At what biaxial strain in the (001) plane does the maximum zone-centre phonon frequency without LO shift of IrRuSiGe (P4mm) reach 393.56 cm⁻¹, within 0.70 cm⁻¹? Calculations with PBEsol in VASP 6.6.1 are used to answer this. The available settings are limited to -1, -0.5, 0, +0.5 and +1 %.

At +0.5 %, the first run yields 392.06 cm⁻¹. This is too low, and one run does not show in which direction to go, so a second run is made at −0.5 %. It gives 398.86 cm⁻¹. Since the results at −0.5 % and +0.5 % bracket the target, a run at 0 % follows. It gives 395.78 cm⁻¹. None of the available settings gives a result within the tolerance. The target 393.56 cm⁻¹ lies between the results of the neighbours 0 % and +0.5 %. The closer one is +0.5 %, at 392.06 cm⁻¹. A linear estimate places the target at about +0.30 %.